Using PET-OMAD-S in UPET 0.3.1, we calculate the maximum zone-centre phonon frequency without LO shift of 9 crystals of space group I4/mmm one at a time until one reaches 174.71 cm⁻¹, within 7.00 cm⁻¹. The known mean atomic mass of each candidate is shown below.

| candidate | mean atomic mass (u) |
|---|---|
| Ta8Au | 183 |
| Al2Ga | 41 |
| Ag3BrCl2 | 79 |
| ZrAu2 | 162 |
| LaPd2As2 | 100 |
| V2Al | 43 |
| Ga5Te3S2 | 80 |
| W4Mo3 | 146 |
| Sc4GaN5 | 32 |

For crystals of space group I4/mmm, earlier results indicate that the maximum zone-centre phonon frequency without LO shift is mostly lower where the mean atomic mass is higher. This relation helps in choosing which candidate to try.

A first calculation on W4Mo3 yields 258.33 cm⁻¹. Since the value is too high, we move to a crystal with a higher mean atomic mass, namely Ta8Au at 183 u. Its result is 165.34 cm⁻¹. The last two results, joined by a straight line, point to a mean atomic mass of about 179 u. We take ZrAu2, whose mean atomic mass of 162 u is closest, and obtain 175.73 cm⁻¹. The search thus ends with this crystal, which matches the target of 174.71 cm⁻¹ within the tolerance. In total it took three runs.